# Target minimum direct gap for AlTlH4 (I4/mcm): search over biaxial strain in the (001) plane

The question for AlTlH4 (I4/mcm) is which biaxial strain in the (001) plane gives a minimum direct gap of 1.40 eV within 0.03 eV. Runs with GLLB-SC in GPAW settle it. All crystals entered the calculations in structures previously relaxed with PBE. Calculations can be done at 0, +1.5, +3 and +4.5 % only, which sets the resolution of the answer.

The search begins at +4.5 %, which gives 1.76 eV. Run one was made at the edge of the available settings. Its value was too high, which leaves settings on one side only. Setting +1.5 % comes next and gives 1.39 eV. The result is close enough to 1.40 eV, and no further runs are needed. The runs suggest that exactly 1.40 eV corresponds to about +1.58 %.